# Target mean nearest-neighbour distance in crystals of space group I-42d: candidate search

10 crystals of space group I-42d are candidates. Goal: mean nearest-neighbour distance 2.6021 Å within 0.0300 Å. The mean nearest-neighbour distance of each is computed in turn with r2SCAN+D3(BJ)-ATM in the unnamed code.

For each candidate the mean atomic mass is known in advance:

| candidate | mean atomic mass (u) |
|---|---|
| AgInTe2 | 119.47 |
| MgCdTe2 | 97.98 |
| MgCdSe2 | 73.66 |
| MgGeN2 | 31.24 |
| CdSiP2 | 50.61 |
| SnO2 | 50.24 |
| LiGaSe2 | 58.65 |
| GaAgSe2 | 83.88 |
| CdGeAs2 | 83.72 |
| InAuTe2 | 141.75 |

The choice relies on earlier results for crystals of space group I-42d: where the mean atomic mass is higher, the mean nearest-neighbour distance is mostly larger. Starting with InAuTe2, the calculation gives 2.7535 Å. A candidate with a lower mean atomic mass should bring the value down. The next one is AgInTe2, whose mean atomic mass is 119.47 u, and it gives 2.7880 Å. Against the rule of thumb, AgInTe2 lies further from the target. So mean atomic mass does not decide alone. The search goes on. A candidate with a lower mean atomic mass should bring the value down. The next one is MgCdTe2, whose mean atomic mass is 97.98 u, and it gives 2.7937 Å. The result for MgCdTe2 moved away from the target, against the rule of thumb. Mean atomic mass is not all that counts. The search continues. A candidate with a lower mean atomic mass should bring the value down. The next one is MgCdSe2, whose mean atomic mass is 73.66 u, and it gives 2.5822 Å. This crystal is the one sought. Search complete.